The question addressed by these PBEsol calculations in the unnamed plane-wave code is at which biaxial strain in the (0001) plane the density of Ag (P6_3/mmc) equals 11.19 g/cm³, within a tolerance of 0.03 g/cm³. Only the settings -4.5, -3, -1.5 and 0 % were available for the runs.

We start at 0 %, where the calculation yields 10.76 g/cm³. At this point the result is too low. It is known that stretching a crystal usually lowers its density. This points the search toward -3 %, where the value is 11.18 g/cm³. Since this falls within the tolerance, the search is finished.